Exercise: the thickness of a film with (100) faces that gives MgMnGe (P4/nmm) a chosen work function

Find the thickness of a film with (100) faces at which MgMnGe (P4/nmm) has a work function of 4.216 eV, within 0.010 eV. The runs use PBE in GPAW. We may compute the crystal at 3.9, 5.8, 7.8 and 9.7 Å and at no other setting.

Run 1, at 3.9 Å, gives 4.015 eV. Result of the first run: too low, at the end of the range. Hence the search continues on the one remaining side, with 5.8 Å, which gives 4.075 eV. The last step went the right way but not far enough, so the next run is at 9.7 Å, further on. It gives 4.220 eV. This is within the tolerance, and the search stops here, after three runs.